# Adjusting the biaxial strain in the (001) plane to reach a required band gap of RbMnCuS2 (I-4m2)

The question is at which biaxial strain in the (001) plane the band gap of RbMnCuS2 (I-4m2) reaches 0.38 eV, within 0.01 eV. This is answered by calculations with PBE in VASP. Calculations can be carried out at -4.5, -3, -1.5 and 0 % only.

The initial run was done at -4.5 % and yields 0.32 eV. A result that is too low at the edge of the range leaves only one direction open. Accordingly, -3 % was chosen next, giving 0.37 eV. The target of 0.38 eV is thus met within tolerance, and the search stops here.